The aim was to find the biaxial strain in the (100) plane at which the volume per atom of AlGaAsP (Pmm2) reached 21.782 Å³, within 0.030 Å³. Each run was a SevenNet-l3i5+D3(BJ) calculation in SevenNet. Only 0, +0.75, +1.5 and +2.25 % were available as settings for the runs.

The search began at 0 %, which gave 21.386 Å³. At this point the result was too low. It is known that stretching a crystal usually gives it more volume, so the search moved to +1.5 %. This gave 21.783 Å³. The result matched the target of 21.782 Å³ within the tolerance, and no further runs were made.